Which strain along [010] under uniaxial stress gives Al2O3 (C2/m) a volume per atom of 9.73 Å³, within 0.01 Å³? Each run is a PBE calculation in VASP. The available settings are 0, +1.5, +3 and +4.5 %, and no runs can be made at other values.

Run 1 at +3 % yields 9.81 Å³.

So far the result is too high. Because stretching a crystal usually gives it more volume, the search moves to 0 %. The result there is 9.65 Å³.

On a straight line through the last two runs, the target falls at about +1.5 %. The run at +1.5 %, closest to that, gives 9.73 Å³.

This meets the target: +1.5 %, with 9.73 Å³.